At which biaxial strain in the (0001) plane does the in-plane stress of ScGaO3 (R3c) reach -3.7 GPa, within 0.8 GPa? Calculations with PBEsol in SIESTA answer this. Calculations are available only at -2, -1, +1 and +2 %.

At +2 %, the first result is 7.4 GPa.

The value so far is too high. Since more stretching needs more tensile stress, the next setting is -1 %, which gives -3.9 GPa. The target -3.7 GPa is met within the tolerance, which ends the search after two runs.